Calculations with PET-OMat-S in UPET 0.3.1 were made to find at which biaxial strain in the (001) plane the volume per atom of Ga3Fe (P4_2/mnm) would come to 16.41 Å³, with a tolerance of 0.03 Å³. Calculations could be performed at -1.2, 0, +1.2 and +2.4 %, and at these settings alone.

Starting at 0 %, the calculation gave 16.07 Å³. Because stretching a crystal usually gives it more volume, and the value up to this point was too low, +1.2 % was taken as the next setting. It yielded 16.25 Å³. A straight line through the last two runs reached the target at about +2.3 %. The nearest available setting was +2.4 %, which gave 16.42 Å³. It fell within the tolerance, so the search stopped at this point.

The runs described above are listed in the table below in the order in which they were carried out.

\begin{tabular}{lr}
\hline
strain (\%) & volume per atom (Å³) \\
\hline
0 & 16.07 \\
1.2 & 16.25 \\
2.4 & 16.42 \\
\hline
\end{tabular}